# Identification of a crystal with a prescribed change in volume per atom among point defects in crystals that contain tin

Calculations with PBE+D3(BJ) in VASP are used to find, among 12 point defects in crystals that contain tin, a crystal whose change in volume per atom equals −0.42 % to within 0.10 %. Only one candidate is calculated at a time.

The distance to the site's neighbours of each candidate, known from earlier calculations, is listed in the following table.

| candidate | crystal structure | defect | mean distance to neighbours (Å) |
|---|---|---|---|
| GeSnSe3S | P3m1 | Ta-doped, −1.6% biaxial strain in the (0001) plane, cell of 24 atoms | 2.534 |
| WSnSe2S2 | P3m1 | V-doped, cell of 24 atoms | 2.480 |
| GeSn3Se8 | P-3m1 | Bi-doped, cell of 36 atoms | 2.863 |
| SnSe2 | CdI2 type | In-doped, cell of 27 atoms | 2.770 |
| HfSn2SeS5 | P3m1 | Sb-doped, cell of 36 atoms | 2.969 |
| ZrHfSnS6 | P3m1 | La-doped, cell of 36 atoms | 2.764 |
| Sn5Se6S4 | P-3m1 | 8.33% P | 2.623 |
| PtSnSe2S2 | P3m1 | Ga-doped, cell of 24 atoms | 2.555 |
| ZrSnS4 | P3m1 | N-doped, cell of 36 atoms | 2.202 |
| TiSn2S6 | C2/m | Bi-doped, cell of 27 atoms | 2.735 |
| TiSnSe4 | P2_1/m | 16.7% In | 2.747 |
| PtSn3S8 | C2/m | Sb-doped, cell of 24 atoms | 2.930 |

Among point defects in crystals that contain tin, earlier results indicate that the change in volume per atom is mostly larger where the distance to the site's neighbours is larger. This trend was used in selecting candidates.

1. The search is started with Sn5Se6S4 with 8.33% P, which gives −1.61 %.
2. With the result below the target, In-doped SnSe2 is selected next for its larger distance to the site's neighbours of 2.770 Å. This yields −1.35 %.
3. A crystal with a larger distance to the site's neighbours is required because the result lies below the target. Sb-doped PtSn3S8, with a distance to the site's neighbours of 2.930 Å, is calculated next and gives 1.26 %.
4. From a linear estimate, a distance to the site's neighbours of about 2.827 Å is expected to give the target. The calculation is therefore performed for Bi-doped GeSn3Se8 (2.863 Å), the closest remaining candidate, giving −0.36 %.

This crystal is thus the one sought, and no further candidates were calculated. In total, four runs were made.